This part records a search among 12 crystals that contain aluminium for a mean nearest-neighbour distance of 2.7065 Å, within 0.0300 Å. Each candidate was calculated on its own with PET-OMAD-S in UPET.

Here are the candidates with their mean atomic mass, which I had before the search.

<table>
<tr><th>candidate</th><th>structure</th><th>mean atomic mass (u)</th></tr>
<tr><td>Al7As5P2</td><td>R3m</td><td>44.67</td></tr>
<tr><td>AlB5N6</td><td>P3m1</td><td>13.76</td></tr>
<tr><td>AlGa2In2As5</td><td>Imm2</td><td>77.07</td></tr>
<tr><td>Al2BiSb</td><td>R3m</td><td>96.18</td></tr>
<tr><td>AlGa5In2As6N2</td><td>Cm</td><td>67.67</td></tr>
<tr><td>GaAl3N4</td><td>Pm</td><td>25.84</td></tr>
<tr><td>Al4InSb2As3</td><td>R3m</td><td>69.10</td></tr>
<tr><td>Sc4AlInN6</td><td>C2/m</td><td>33.81</td></tr>
<tr><td>Al4SbP2N</td><td>P-4m2</td><td>38.21</td></tr>
<tr><td>AlGaIn2Sb4</td><td>I-4</td><td>101.67</td></tr>
<tr><td>AlSb3As3P</td><td>Pm</td><td>81.00</td></tr>
<tr><td>AlIn3As4</td><td>P-4m2</td><td>83.89</td></tr>
</table>

For crystals that contain aluminium, the earlier data suggest a pattern: the mean atomic mass and the mean nearest-neighbour distance mostly rise together. So when I needed a larger mean nearest-neighbour distance, I looked at candidates with a higher mean atomic mass. First I calculated AlB5N6 and got 1.5753 Å. To bring the value up, I turned to a crystal with a higher mean atomic mass. That was AlGaIn2Sb4, at 101.67 u, which gave 2.6969 Å. That matches the target of 2.7065 Å within the tolerance, which makes this crystal the one sought. The search took two runs.